The question considered here is at which pressure the density of Ni2SiGe (Heusler) reaches 8.13 g/cm³, to within 0.02 g/cm³. It is answered by calculations with SCAN in VASP. Calculations can be performed only at the following settings: 0, 4, 8 and 12 GPa.

A first calculation at 0 GPa yields 7.81 g/cm³. At this stage the result is too low. It is known that pressure raises the density, and the search therefore moves to 4 GPa, where the value is 7.98 g/cm³. A linear estimate from the last two results places the target near 7.5 GPa. The run is therefore made at 8 GPa, the closest setting available, and yields 8.12 g/cm³. This value lies within the tolerance, so no further runs are needed.